# Maximum zone-centre phonon frequency without LO shift of HfS2 (CdI2 type) as a function of pressure

The aim is to find the pressure at which HfS2 (CdI2 type) has a maximum zone-centre phonon frequency without LO shift of 342.61 cm⁻¹, within 2.00 cm⁻¹. The maximum zone-centre phonon frequency without LO shift is calculated with optB88-vdW in CP2K 2026.2. Calculations are available only at 0, 2, 4 and 8 GPa.

At 0 GPa, the first run yields 330.60 cm⁻¹. The value from the first run, at the end of the range, is too low. The search therefore continues on the one remaining side with 2 GPa, which yields 342.10 cm⁻¹. This run is within the tolerance, and the search concludes after two runs.